The target was an effective electron mass of 0.291 mₑ, within 0.050 mₑ, and the candidates were 13 crystals of three elements. I calculated them one at a time with LDA in SIESTA. The crystal structures had been relaxed with PBEsol before these calculations.

The table below lists the band gap of each candidate, taken from earlier calculations.

| candidate | structure | band gap (eV) |
|---|---|---|
| Sc2InN3 | P-3m1 | 0.920 |
| ScAlN2 | Pna2_1 | 2.443 |
| Sc3AlO6 | R3 | 4.277 |
| Ga2InP3 | P3m1 | 0.881 |
| K3Na2Cl5 | Immm | 4.780 |
| AlGa5As6 | P3m1 | 0.502 |
| AlIn2N3 | R3 | 0.783 |
| HfSi2C3 | P3m1 | 0.963 |
| Al2BP3 | I-4m2 | 0.733 |
| GeSeS | C2 | 1.644 |
| YAlN2 | P3m1 | 1.869 |
| AlGa2N3 | R3 | 2.740 |
| Ti3GeO8 | P312 | 3.491 |

In earlier results for crystals of three elements, the effective electron mass was mostly larger when the band gap was larger, which I used to pick the next candidate.

First I calculated Ti3GeO8. Its effective electron mass was 1.429 mₑ. That was too high, so I took a crystal with a smaller band gap next: HfSi2C3, with a band gap of 0.963 eV. It gave 0.688 mₑ. Too high, so I moved to a smaller band gap and tried AlGa5As6, whose band gap is 0.502 eV. The result was 0.036 mₑ. A straight line through the last two results put the target at a band gap of about 0.682 eV. Of the crystals left, Al2BP3 came nearest (0.733 eV), and it gave 0.329 mₑ. Since that was close enough to 0.291 mₑ, this crystal was the one sought.